Matching a target maximum zone-centre phonon frequency without LO shift among crystals that contain mercury

Candidates from a set of 10 crystals that contain mercury are calculated one at a time with r2SCAN in VASP, until one shows a maximum zone-centre phonon frequency without LO shift of 406 cm⁻¹ within 10 cm⁻¹.

The table below lists the bulk modulus of each candidate from earlier calculations.

| candidate | structure | bulk modulus (GPa) |
|---|---|---|
| Hg3PbTe4 | P-43m | 35.1 |
| CsHgSb | P6_3/mmc | 23.1 |
| CdHg2Te2Se | P3m1 | 42.5 |
| BaHg | CsCl type | 27.0 |
| Cu2HgSiS4 | I-42m | 81.0 |
| CdHgS2 | P-4m2 | 59.7 |
| Cu2HgSiTe3S | Cm | 53.9 |
| Hg4TeSe3 | Pmm2 | 47.0 |
| Cu2HgSiTe4 | I-42m | 53.2 |
| Cu2HgSiSe4 | I-42m | 67.1 |

Among crystals that contain mercury, a higher bulk modulus mostly goes with a higher maximum zone-centre phonon frequency without LO shift in earlier results. We use this trend to choose the next candidate.

1. We start with Hg3PbTe4, whose maximum zone-centre phonon frequency without LO shift comes out at 118 cm⁻¹.
2. This is too low, so we turn to a crystal with a higher bulk modulus: Cu2HgSiSe4, with 67.1 GPa, gives 406 cm⁻¹.

This crystal therefore matches the target of 406 cm⁻¹, and the search stops after two runs.